# Finding a target minimum direct gap among crystals that contain lithium

Among 9 crystals that contain lithium, one is sought with a minimum direct gap of 3.774 eV, within 0.200 eV. Since each minimum direct gap must be calculated with MS2 in GPAW, the candidates are taken one by one. Before the present calculations, all structures were relaxed with PBEsol. The following table gives the known mean atomic mass of every candidate.

| candidate | structure | mean atomic mass (u) |
|---|---|---|
| LiSbF6 | R-3 | 30.34 |
| NaLi2H3 | P-3m1 | 6.65 |
| Li3TaTe2Se2 | Cmm2 | 76.86 |
| Li2ClF | P4/mmm | 17.08 |
| CsLiMoO4 | F-43m | 42.83 |
| LiTa2AgO6 | R3 | 57.27 |
| LiYS2 | R-3m | 39.99 |
| LiFeN | P6_3mc | 25.60 |
| LiAlF4 | Cmmm | 18.32 |

Since earlier results for crystals that contain lithium show that a higher mean atomic mass mostly comes with a smaller minimum direct gap, the candidates are chosen with this in mind. Starting with Li2ClF, the minimum direct gap is found to be 7.110 eV. Too high. We move to a higher mean atomic mass and take CsLiMoO4, whose mean atomic mass is 42.83 u. The result is 4.849 eV. According to a straight line through the last two points, the target lies at a mean atomic mass of about 55.07 u. The remaining candidate closest to this is LiTa2AgO6 (57.27 u), giving 2.264 eV. In total, three runs were carried out. Their results, like the rule used to choose candidates, indicate that the wanted crystal should have a mean atomic mass between 42.83 u and 57.27 u. Since no untried candidate lies within these bounds, the search stops at this point. The nearest value obtained was 4.849 eV, for CsLiMoO4.